# Locating a crystal with a given maximum instantaneous d-shell moment among crystals that contain chromium

Which of 14 crystals that contain chromium has a maximum instantaneous d-shell moment of 2.33 μB, to within 0.06 μB? The maximum instantaneous d-shell moment is calculated for one candidate at a time, with PBEsol+DMFT in w2dynamics 1.1.5 on the bands of Quantum ESPRESSO 7.5. Each crystal structure was first relaxed with r2SCAN, and the calculations were then performed on the relaxed structures. The calculations assume a paramagnet at 600 K. The table below lists the maximum lasting d-shell moment of every candidate, taken from earlier calculations.

| candidate | structure | max. lasting moment of a d shell (μB) |
|---|---|---|
| TaCrN | P4/nmm | 0.02 |
| Mg2CrMoN4 | P-6m2 | 0.15 |
| MnCr3Co4Ge4 | C2/m | 3.19 |
| CrN | rock salt | 2.78 |
| CrIr | P4/mmm | 0.56 |
| VCrB4 | Pmma | 1.08 |
| CrB | Cmcm | 0.22 |
| CrB3 | R-3m | 0.09 |
| MgCrN2 | P6_3/mmc | 0.10 |
| Cr3Si | Pm-3n | 0.14 |
| CrAg2O2 | P-3m1 | 2.89 |
| Cr2C | I4/mcm | 0.22 |
| SrCrO2 | P4/mmm | 3.82 |
| CrCoGe | P6_3/mmc | 2.93 |

In earlier results for crystals that contain chromium, crystals with a larger maximum lasting d-shell moment have usually had a larger maximum instantaneous d-shell moment. The search makes use of this trend.

We start with Mg2CrMoN4. Its maximum instantaneous d-shell moment is calculated to be 1.87 μB. This is too low, so the next candidate should have a larger maximum lasting d-shell moment: VCrB4, with 1.08 μB. It gives 2.15 μB. The value lies below the target, and the next choice is therefore CrN, with a larger maximum lasting d-shell moment of 2.78 μB. Its result is 3.00 μB. Over three runs, no crystal matched. Taking the results and the search rule together, the maximum lasting d-shell moment of the crystal sought ought to lie between 1.08 μB and 2.78 μB. No candidate left untried has a value in that range, so the search ends here. The best result was 2.15 μB, for VCrB4.